Search over share of Se replaced by S for a target lattice parameter c in Cd4TeSe3 (Pmm2)

For Cd4TeSe3 (Pmm2), we searched for the share of Se replaced by S at which the lattice parameter c equals 6.19 Å to within 0.01 Å, using r2SCAN as implemented in VASP 6.6.1. The setting can take only the values 0, 33.3, 66.7 and 100 %, and no other values were available for the calculations.

The first run, at 66.7 %, gives 6.08 Å.

This is too low, and a single run does not show in which direction to move, so a second run was made at 33.3 %. It gives 6.15 Å.

A straight line through the last two runs reaches the target at about 14 %. The nearest available setting is 0 %, which gives 6.22 Å.

No available setting meets the tolerance. The results for 0 % and 33.3 %, which are neighbours, bracket the target of 6.19 Å, and of the two, 0 % comes closest with 6.22 Å. Linear interpolation puts the target at about 14 %.

The table below lists all runs described above, in the order in which they were carried out.

| share replaced (%) | c (Å) |
|---|---|
| 66.7 | 6.08 |
| 33.3 | 6.15 |
| 0 | 6.22 |